## Identifying, among crystals of three elements, a crystal with a given band gap

The question is which of 9 crystals of three elements has a band gap of 3.53 eV, within 0.10 eV. The band gap is calculated with G0W0@PBE in VASP, one candidate at a time. The atomic positions and cell shapes had been optimized beforehand with PBEsol. The table below gives the known mean atomic mass of every candidate.

| candidate | structure | mean atomic mass (u) |
|---|---|---|
| SrPbF4 | R-3m | 62 |
| Hf2GeO6 | P-3m1 | 58 |
| MgHgSe2 | P-4m2 | 96 |
| TiCdN2 | R-3m | 47 |
| Ba2PbO4 | I4/mmm | 78 |
| InAgO2 | P6_3/mmc | 64 |
| LiMgSb | half-Heusler | 51 |
| Si3CO8 | Cmmm | 19 |
| RbNbO3 | Amm2 | 45 |

Earlier results for crystals of three elements show that those with a higher mean atomic mass mostly have a smaller band gap, and this trend guided the choice.

The initial candidate, LiMgSb, has a calculated band gap of 1.78 eV. As the value is below the target, Si3CO8 is chosen next for its lower mean atomic mass of 19 u, and it gives 4.15 eV. The value being too high, the search turns to RbNbO3, which has a higher mean atomic mass (45 u). Its calculated value is 3.52 eV. Its result meets the target of 3.53 eV within the tolerance, which identifies it as the crystal sought.